For Si3GeSnPbN8 (Pm), the biaxial strain in the (001) plane giving a strain normal to the plane of 1.38 % (within 0.10 %) is determined by PBE calculations in VASP. The available settings are limited to -2, -1, +1 and +2 %.

At +1 %, the first run yields −0.70 %. The current value is too low, and a crystal that is stretched in a plane usually gets thinner across it. The search therefore moves to −2 %, which yields 1.39 %. The result is within tolerance, which ends the search after two runs.